Calculations with vdW-DF-C09 in SIESTA are used to identify which of 13 crystals of space group P4/mmm reaches a mean nearest-neighbour distance of 2.8603 Å, within 0.0300 Å, by taking the candidates one at a time. For each candidate, the mean atomic mass is known in advance, as shown in the following table.

| candidate | mean atomic mass (u) |
|---|---|
| ZrAl | 59.10 |
| SrNb2SnO6 | 48.81 |
| CaSn3Se2S2 | 77.28 |
| PdPt | 150.75 |
| SrHf2SnO6 | 65.93 |
| BaPd2Bi2 | 153.63 |
| Ba2SO | 80.68 |
| Ba2ZrSnO6 | 58.06 |
| CoCu3 | 62.39 |
| BaTiAl2O6 | 33.52 |
| Al3Cu2Rh | 51.82 |
| InAs | 94.87 |
| Ba2ZrNbO6 | 55.48 |

In earlier results for crystals of space group P4/mmm, a higher mean atomic mass has mostly been accompanied by a larger mean nearest-neighbour distance. We use this trend to decide which of the candidates to examine.

Taking Ba2ZrSnO6 first, we obtain 2.2532 Å. Since the value lies below the target, we turn to a crystal with a higher mean atomic mass, namely InAs with 94.87 u, and obtain 2.8659 Å. This is within the tolerance around the target of 2.8603 Å, so the crystal sought has been found.